The aim here is to find the biaxial strain in the (0001) plane for which NaNbO3 (R3m) has a minimum direct gap of 3.249 eV, to within 0.006 eV. Calculations were carried out with SIESTA 5.4.2 at the PW91 level. Runs are available at -1.5, -0.75, 0, +0.75 and +1.5 % and at no other settings.

At +0.75 %, the calculated value is 3.225 eV. Since the first value is below the target and its dependence on the setting is not yet known, a second run at +1.5 % was made. The result is 3.250 eV. This meets the target within the tolerance, and the search is therefore complete. An interpolation of the results places the exact target of 3.249 eV at about +1.470 %.